At which shear strain between [100] and [010] does the Fermi velocity of TaMo (Cmmm) reach 6.553 ×10⁵ m/s, within 0.010 ×10⁵ m/s? Calculations with PBE in SIESTA are used to answer this question. Within this study, a crystal can be computed at 0, +1.2, +2.4 and +3.6 % only.

A first calculation at 0 % yields 6.486 ×10⁵ m/s. Since the first run already used an extreme setting and its result came out too low, there was no choice about the direction of the next step. That step was +2.4 %, with a result of 6.532 ×10⁵ m/s. A straight line through the previous two results meets the target at approximately +3.5 %. Running at the nearest available setting, +3.6 %, gives 6.590 ×10⁵ m/s. No setting met the target. The results at +2.4 % and +3.6 %, which are neighbouring settings, bracket 6.553 ×10⁵ m/s, yet neither lies within the tolerance. The closer of the two is +2.4 %, at 6.532 ×10⁵ m/s, and a straight-line interpolation between them reaches the target near +2.8 %.